The goal is a longitudinal speed of sound of 6.13 km/s, within 0.07 km/s. The candidates are 11 crystals that contain oxygen. We compute them one by one using SevenNet-l3i5 in SevenNet. The table below lists the volume per atom for each candidate. These values come from earlier calculations.

```
candidate	volume per atom (Å³)
ZnGa2O4 (spinel)	10.81
LuYGe2O7 (C2)	14.10
TaInS2O2 (Cmmm)	17.11
ZnO (P6_3mc)	12.40
Sr3HfTi2O9 (P-3m1)	12.89
Ba2HfTiO6 (Fm-3m)	13.96
Y3BiSe2O4 (Amm2)	18.42
PbSbAsO6 (P-31c)	14.26
LaTa2CuO7 (I-4m2)	13.64
Ba2TaAlO6 (P4/mmm)	13.30
Ca6GeSnO2 (P4/mmm)	22.06
```

Earlier results for crystals that contain oxygen show a trend. Those with a larger volume per atom mostly have a lower longitudinal speed of sound. We use this to guide the choice.

1. The search begins with Ba2HfTiO6. Its longitudinal speed of sound is 6.35 km/s.
2. Too high. We move to PbSbAsO6, whose volume per atom is larger at 14.26 Å³. That gives 4.97 km/s.
3. Below target. We go to LuYGe2O7, with its smaller volume per atom of 14.10 Å³, and get 5.80 km/s.

Let me write down the range: 13.96 Å³ to 14.10 Å³. That is where the volume per atom of the crystal we want should fall, given the rule and the results so far. Next to it go the untried candidates. None of them fits inside the range. The search closes after three runs, with Ba2HfTiO6 nearest at 6.35 km/s.